The thickness of a film with (10-10) faces that gives AlN (P6_3/mmc) a chosen mean nearest-neighbour distance

Runs with PBE in GPAW 26.7.0 determine the thickness of a film with (10-10) faces at which AlN (P6_3/mmc) has a mean nearest-neighbour distance of 1.905 Å, within 0.001 Å. Runs are possible at 5.7, 8.6, 11.5 and 14.3 Å only.

At 5.7 Å, the first calculation gives 1.883 Å.
The opening run takes the outermost setting and falls short of the target. No setting lies further out, so the next candidate is 8.6 Å. It gives 1.896 Å.
The value moved toward the target without reaching it. A run further on, at 11.5 Å, gives 1.902 Å.
The direction is right, the step too small. The next run, at 14.3 Å, gives 1.905 Å.
The value falls within the tolerance of the target, which ends the search.